# Which of the point defects in crystals that contain silicon has the wanted substitution energy

Of 16 point defects in crystals that contain silicon, I want the one whose substitution energy is 3.9 eV, within 0.3 eV. Calculations with LDA in VASP are done for one candidate at a time.

The following table shows the change in volume per atom of the candidates, as obtained in earlier calculations.

| candidate | crystal structure | defect | change in volume (%) |
|---|---|---|---|
| SiGeSn2O8 | C2/m | Bi-doped, cell of 36 atoms | 2.385 |
| Si5Sn3 | R3m | P-doped, +1.6% biaxial strain in the (0001) plane, cell of 32 atoms | -0.596 |
| WSi2 | I4/mmm | Ge-doped, cell of 27 atoms | 2.141 |
| Co3NiSi8 | Pmmm | Zn-doped, cell of 24 atoms | 2.648 |
| SiGe3 | P-6m2 | In-doped, cell of 32 atoms | 1.693 |
| CoSi2 | fluorite | Zn-doped, cell of 24 atoms | 2.410 |
| Si2GeO6 | C2 | In-doped, cell of 36 atoms | 2.851 |
| ZnSiN2 | P3m1 | In-doped, cell of 36 atoms | 2.079 |
| Si3Sn | R3m | Al-doped, cell of 28 atoms | -1.587 |
| Si2N2O | Cmc2_1 | Cl-doped, cell of 30 atoms | 3.651 |
| NiSi2 | fluorite | Au-doped, cell of 24 atoms | 4.770 |
| Na2SiO3 | Cmc2_1 | P-doped, cell of 36 atoms | 5.538 |
| W2Si3Ge | I4_1md | Ga-doped, cell of 24 atoms | 0.593 |
| Si3N4 | P31c | B-doped, cell of 28 atoms | -2.780 |
| Si4SnC5 | P3m1 | B-doped, cell of 40 atoms | 0.985 |
| Fe2SiO4 | spinel | B-doped, cell of 28 atoms | -3.476 |

For point defects in crystals that contain silicon, those whose change in volume per atom is larger have mostly had a substitution energy that is higher as well, according to earlier results. That guides which candidate comes next. I start with P-doped Si5Sn3, which gives 0.2 eV. That is too low, so the next candidate should have a larger change in volume per atom: Cl-doped Si2N2O, with 3.651 %. It gives 6.7 eV. The last two results, on a straight line, call for a change in volume per atom near 1.822 %. In-doped SiGe3 comes closest with 1.693 % and gives 0.7 eV. A straight line through the last two results puts the target at a change in volume per atom of about 2.737 %. Of those left, Zn-doped Co3NiSi8 comes nearest (2.648 %). It gives 3.0 eV. A linear estimate from the last two results gives a change in volume per atom of about 3.022 %. The closest remaining candidate is In-doped Si2GeO6 (2.851 %). Its result is 3.7 eV. That matches the target of 3.9 eV, and the search stops after five runs.